Target: film height of 3.532 Å for VAlTe4 (single layer), within 0.005 Å. Setting to vary: biaxial strain in its plane. Calculations with PBEsol in GPAW 26.7.0. Settings are limited to -1.6, -0.8, 0, +0.8 and +1.6 %. Other values cannot be run.

Initial setting +1.6 %. Got 3.454 Å. The first run used the setting at one end of the range. Its value was too low. Only settings on one side are left, so 0 % is next. It gives 3.506 Å. By a straight line through the last two points, the target lies at about -0.80 %. The run at -0.8 %, the closest setting available, gives 3.531 Å. That is within the tolerance. We stop here.